Locating a crystal of a given formation energy among crystals that contain manganese

We ask which of 11 crystals that contain manganese has a formation energy of −2.565 eV/atom, within 0.060 eV/atom, and calculate the formation energy one candidate at a time with PBE+U in VASP.

The following table collects the volume per atom of the candidates, taken from earlier calculations.

<table>
<tr><th>candidate</th><th>structure</th><th>volume per atom (Å³)</th></tr>
<tr><td>Cs2ZrMn3F12</td><td>R-3m</td><td>19.4</td></tr>
<tr><td>LiZrMnF7</td><td>Cmcm</td><td>14.8</td></tr>
<tr><td>Ca6Mn5O15</td><td>R32</td><td>12.5</td></tr>
<tr><td>Na2MnTl3F9</td><td>Pmc2_1</td><td>17.4</td></tr>
<tr><td>BaMn4Fe3O12</td><td>Im-3</td><td>10.9</td></tr>
<tr><td>Ba3Mn2MoO9</td><td>P6_3/mmc</td><td>13.9</td></tr>
<tr><td>Mn4FeCoO8</td><td>F-43m</td><td>11.3</td></tr>
<tr><td>Na3Mn2SbO6</td><td>C2/m</td><td>12.2</td></tr>
<tr><td>MnCoGeO4</td><td>C2/m</td><td>11.3</td></tr>
<tr><td>Na3Mn2PdO6</td><td>C2/m</td><td>11.5</td></tr>
<tr><td>Mn5Cr2SbO12</td><td>C2/m</td><td>10.7</td></tr>
</table>

The search draws on earlier results for crystals that contain manganese, in which the formation energy is mostly lower where the volume per atom is larger.

1. The search starts with Cs2ZrMn3F12 and yields −3.329 eV/atom.
2. The value falls short, so we move to LiZrMnF7, with a smaller volume per atom of 14.8 Å³. It returns −3.477 eV/atom.
3. The rule of thumb fails for LiZrMnF7, whose result moves away from the target, showing that the volume per atom does not settle everything. The search proceeds. Since the value lies below the target, we choose a smaller volume per atom and calculate Mn5Cr2SbO12 (10.7 Å³), which gives −1.982 eV/atom.
4. A linear estimate from the last two results suggests a volume per atom of about 12.3 Å³. Among those left, Na3Mn2SbO6 is closest with 12.2 Å³. Its result is −2.038 eV/atom.
5. The result exceeds the target. We therefore pick Ba3Mn2MoO9, whose volume per atom is larger at 13.9 Å³, and obtain −2.569 eV/atom.

This crystal is the one the search looks for, so it ends here.